# Finding a target bulk modulus among crystals of space group R3m

The task: among 11 crystals of space group R3m, find a crystal with a bulk modulus of 173 GPa, within 6 GPa. MACE with MACE-MPA-0 calculates one candidate after another. We know the volume per atom of each candidate from earlier calculations, and the table shows these values.

\begin{tabular}{lr}
\hline
candidate & volume per atom (Å³) \\
\hline
AlAgSeS & 24.2 \\
Hg7Se5S2 & 29.9 \\
GaInAs2 & 26.8 \\
LuSc3AlN5 & 11.3 \\
ScSbO3 & 15.4 \\
Zr2AuIrSn2 & 22.4 \\
Al3Ga2Sb4As & 28.5 \\
HfTa2MoC4 & 11.3 \\
CdAl2O4 & 11.3 \\
Al6InSb5P2 & 27.7 \\
Ni2MoSi3 & 13.9 \\
\hline
\end{tabular}

Earlier results for crystals of space group R3m show that those with a larger volume per atom mostly have a lower bulk modulus, and this guides the choice of the next candidate.

1. A first calculation for Al6InSb5P2 yields 58 GPa.
2. The value falls short, so the search moves to a smaller volume per atom. Zr2AuIrSn2, at 22.4 Å³, returns 113 GPa.
3. Joining the last two results by a straight line, we expect the target at a volume per atom of about 16.6 Å³. ScSbO3, at 15.4 Å³, lies nearest and gives 84 GPa.
4. Against the rule of thumb, ScSbO3 takes us further from the target. The volume per atom does not decide the outcome alone. Since the value is too low, we choose LuSc3AlN5, with a smaller volume per atom of 11.3 Å³. The calculation gives 205 GPa.
5. This is too high, so the next candidate has a larger volume per atom: Ni2MoSi3, with 13.9 Å³. It gives 173 GPa.

The crystal thus fulfils the condition, and the search ends after five runs.